# Searching among crystals of space group Pm-3m that contain nitrogen for a wanted lattice parameter a

Here we search 12 crystals of space group Pm-3m that contain nitrogen for one with a lattice parameter a of 4.58 Å, with a tolerance of 0.04 Å. Each step is a PBEsol calculation in ABINIT for a single candidate. Each candidate's mean atomic mass is known in advance and appears in the table.

```json
[
  {"candidate": "Ga3AlN4", "mean atomic mass (u)": 37},
  {"candidate": "Ca3SnN", "mean atomic mass (u)": 51},
  {"candidate": "Ca3SbN", "mean atomic mass (u)": 51},
  {"candidate": "Sr3BiN", "mean atomic mass (u)": 97},
  {"candidate": "Lu3TiN4", "mean atomic mass (u)": 79},
  {"candidate": "Ga3InN", "mean atomic mass (u)": 68},
  {"candidate": "Ca3GeN", "mean atomic mass (u)": 41},
  {"candidate": "La3InN", "mean atomic mass (u)": 109},
  {"candidate": "Ti3AlN", "mean atomic mass (u)": 37},
  {"candidate": "Sr3AsN", "mean atomic mass (u)": 70},
  {"candidate": "GaAl3N4", "mean atomic mass (u)": 26},
  {"candidate": "La3YN", "mean atomic mass (u)": 104}
]
```

Earlier results for crystals of space group Pm-3m that contain nitrogen show that those with a higher mean atomic mass mostly have a larger lattice parameter a. We can use this to guide our choice.

Our first calculation is for Ga3InN, with a result of 4.38 Å. Since the value falls short, we look for a higher mean atomic mass. Lu3TiN4 has 79 u, and its result is 4.58 Å. This is within the tolerance of the target, so this crystal is the one we were looking for.